**Tuning the Fermi velocity of NbP (WC type) by biaxial strain in the (10-10) plane**

At what biaxial strain in the (10-10) plane is the Fermi velocity of NbP (WC type) equal to 3.18 ×10⁵ m/s, within 0.02 ×10⁵ m/s? We answer with WC+SOC runs in FLEUR. The geometries come from an earlier relaxation with another method, r2SCAN. The search is restricted to -2.25, -1.5, -0.75 and 0 %, since no other settings can be run.

Start at −2.25 %: the result is 3.29 ×10⁵ m/s. An end setting was used first and its value is too high. Only one side is left to search, and −0.75 % comes next, with 3.06 ×10⁵ m/s. The last two runs, joined by a straight line, meet the target at about −1.53 %. At −1.5 %, the nearest setting, the result is 3.17 ×10⁵ m/s. This is within the tolerance, and the search stops here, after three runs.

The following table summarizes every run described above, in order.

| strain (%) | mean Fermi velocity (×10⁵ m/s) |
|---|---|
| −2.25 | 3.29 |
| −0.75 | 3.06 |
| −1.5 | 3.17 |